Among 11 crystals that contain niobium, the workflow seeks one with a mean nearest-neighbour distance within 0.02 Å of 2.01 Å, calculating the mean nearest-neighbour distance with PBEsol in VASP 6.6.1 for one candidate at a time.

The mean atomic mass of each candidate is already known:

```
candidate,structure,mean atomic mass (u)
Ta2Nb2AsP3,C2,89.44
TaNb2Ru2W,P4mm,125.46
TaNb2P3,Cmmm,76.61
NbMnSi,P-62m,58.64
Ti2NbN3,C2/m,38.44
Mg2NbAlO6,Fm-3m,26.45
ZrNb2N3,P-3m1,53.18
TaNbN2,Fdd2,75.47
NbV2WSe8,Imm2,84.20
Sr2NbPbO6,P4/mmm,57.13
NbPdGe,P4/nmm,90.65
```

The choice is guided by earlier results for crystals that contain niobium: a higher mean atomic mass there mostly comes with a larger mean nearest-neighbour distance. TaNb2P3 comes first and gives 2.44 Å. The result lies above the target, so the search moves to a lower mean atomic mass. Mg2NbAlO6, at 26.45 u, gives 2.02 Å. This is the crystal being looked for. The search ends after two runs.